### Finding the biaxial strain in the (001) plane that gives CaLi2GeO4 (I-42m) the wanted volume per atom

The goal is a volume per atom of 11.43 Å³ for CaLi2GeO4 (I-42m), within 0.01 Å³. We vary the biaxial strain in the (001) plane and calculate each setting with PET-OMat-S in UPET 0.3.1. The workflow accepts only 0, +1.5, +3 and +4.5 % as settings, so the answer has to come from this list.

At 0 %, the first calculation yields 11.30 Å³.

So far the result is too low. We know that stretching a crystal usually gives it more volume, so the next run uses +1.5 % and gives 11.32 Å³.

The direction is right but the step falls short. A run at +3 % gives 11.43 Å³.

This meets the target of 11.43 Å³ within the tolerance, which ends the search after three runs.